Search over pressure for ZnGeO2 (C2/m): the mean nearest-neighbour distance should come to 2.045 Å within 0.001 Å. Calculations: optB88-vdW, CP2K 2026.2. Runs are limited to 0, 1.5, 3, 4.5 and 6 GPa.

At 0 GPa the calculation gives 2.048 Å. The last result is too high, and pressure usually brings the atoms closer together. The next run therefore uses 1.5 GPa and gives 2.045 Å. This is within the tolerance, so the search ends.